## Finding the pressure that gives TaO2 (P4_2/mnm) a chosen density

We look for the pressure at which the density of TaO2 (P4_2/mnm) reaches 10.21 g/cm³ within 0.02 g/cm³, and answer this with PBEsol calculations in VASP. Calculations are possible at 0, 3, 6 and 9 GPa and at no intermediate or further settings.

Our first run uses 6 GPa and returns 10.31 g/cm³.

The value so far is too high. Since pressure raises the density, the next run moves to 0 GPa, which gives 10.09 g/cm³.

A linear estimate from the last two runs places the target near 3.3 GPa. We run at 3 GPa, the closest setting available, and obtain 10.20 g/cm³.

This is close enough to the target of 10.21 g/cm³, which ends the search after three runs.